## Search among crystals that contain gallium by band gap

Among 10 crystals that contain gallium, the aim is a band gap of 4.02 eV within 0.08 eV. Candidates are calculated one after another with LAK in VASP 6.6.1. The crystal structures were relaxed with PBE+D3(BJ) before these calculations.

Known values of mean atomic mass for all candidates:

| candidate | structure | mean atomic mass (u) |
|---|---|---|
| Ga3InS4 | P3m1 | 57 |
| GaB3AsN3 | Pmm2 | 27 |
| GaBiTeSe2 | R3m | 113 |
| GaSbAsN | R3m | 70 |
| LiGaH4O4 | P2/m | 14 |
| GaIn3TeSe3 | P3m1 | 97 |
| GaAgH4O4 | P2/m | 25 |
| Ga2BiSb | P4mm | 118 |
| GaSbTeSe2 | R3m | 95 |
| GaInSe2 | P-6m2 | 86 |

Since earlier results for crystals that contain gallium show a smaller band gap mostly where the mean atomic mass is higher, the candidates are chosen with this in mind.

1. The search begins with GaSbAsN, which gives 0.00 eV.
2. The next candidate, LiGaH4O4, has a lower mean atomic mass (14 u), as the last result was too low. It gives 4.07 eV.

This is the crystal that was looked for, and the search ends here.